At what biaxial strain in the (0001) plane does the band gap of BaCaF4 (R-3m) reach 6.361 eV, within 0.006 eV? Calculations with PBE in VASP were used to find out. Calculations are available only at the following settings: -1, 0, +1 and +2 %.

At 0 %, the starting point, the result is 6.398 eV.

The result lies above the target. To learn which way to move, a second run was made at +2 %, and it gives 6.319 eV.

A straight line through the last two runs reaches the target at about +0.9 %. The nearest available setting is +1 %, which gives 6.359 eV.

That meets the target within the tolerance, which ends the search after three runs.